Which number of layers gives GaSe (R3m) a band gap of 3.5 eV, within 0.1 eV? Each run is a PBE0@PBE calculation in GPAW 26.7.0. The crystal structures had been relaxed with rev-vdW-DF2 before these calculations. Runs are limited to 1, 2, 3 and 4 layers.

At 2 layers the calculation gives 2.8 eV. This is too low, but one point gives no direction. Trying 3 layers, which gives 2.6 eV. Wrong direction. Next run on the other side, at 1 layer: 3.5 eV. That lies close enough to the target of 3.5 eV, and the search stops here after three runs.

The full set of runs follows, in order of execution.

| layers | band gap (eV) |
|---|---|
| 2 | 2.8 |
| 3 | 2.6 |
| 1 | 3.5 |